Search for a target substitution energy among gold-doped crystals

The aim is to find, among 12 gold-doped crystals, one with a substitution energy of 6.82 eV within 0.10 eV. Candidates are calculated one after the other with PBE in VASP.

For each candidate, the distance to the site's neighbours from earlier calculations is given in the table.

```
candidate,crystal structure,defect,mean distance to neighbours (Å)
Li4In2CdPd,R3m,"Au-doped, cell of 32 atoms",3.02
MgZnO2,P-4m2,"Au-doped, +2% biaxial strain in the (001) plane, cell of 32 atoms",2.28
MgAlAg2,Heusler,"Au-doped, cell of 32 atoms",2.80
AlCu6Ir,P4/mmm,"Au-doped, cell of 32 atoms",2.66
CoNiSi4,R-3m,"Au-doped, cell of 24 atoms",2.52
ZnS,P6_3mc,"Au-doped, cell of 32 atoms",2.46
ZnCd2SeS2,P3m1,"Au-doped, cell of 24 atoms",2.56
Cu,fcc,"Au-doped, cell of 27 atoms",2.63
AlRu,CsCl type,"Au-doped, cell of 32 atoms",2.69
SrIr2,cubic Laves,"Au-doped, cell of 24 atoms",2.84
TaAl3,Cu3Au type,"Au-doped, cell of 32 atoms",2.85
Mg2ZnS3,Immm,"Au-doped, cell of 30 atoms",2.68
```

The choice is guided by earlier results for gold-doped crystals, in which a larger distance to the site's neighbours mostly coincides with a lower substitution energy. The search begins with Au-doped ZnS. Its substitution energy is 2.61 eV. The result falls short of the target. The next candidate therefore has a smaller distance to the site's neighbours: Au-doped MgZnO2 (2.28 Å), which gives 6.81 eV. This crystal satisfies the tolerance and is the one looked for, and the search concludes after two runs.